# Searching crystals of space group I-43m for a target band gap

We look for a crystal with a band gap of 2.1 eV, give or take 0.1 eV, among 8 crystals of space group I-43m. The band gap is computed for one candidate after another, with PBEsol in VASP 6.6.1. For each candidate, the mean nearest-neighbour distance from earlier calculations is as follows.

```
candidate  mean nearest-neighbour distance (Å)
Na3SbTe4                                2.9431
Na3SbO4                                 2.1156
AlIn3P4                                 2.5367
Li3TaO4                                 1.9706
NbTl3Se4                                2.6936
Na3SbSe4                                2.7063
Li3SbO3                                 1.9125
Na3SbS4                                 2.5661
```

Among crystals of space group I-43m, a larger mean nearest-neighbour distance has mostly gone with a smaller band gap in earlier results. We use that to guide the choice.

To start, we calculate Na3SbTe4 and get 0.0 eV. Too low a value calls for a smaller mean nearest-neighbour distance. The candidate AlIn3P4, with 2.5367 Å, is calculated next and gives 0.0 eV. Below the target. Li3TaO4 has a smaller mean nearest-neighbour distance, 1.9706 Å, and gives 4.4 eV. The result is too high, so the next mean nearest-neighbour distance should be larger. Na3SbO4 has 2.1156 Å. It gives 2.1 eV. This is the crystal we were looking for, so the search stops here.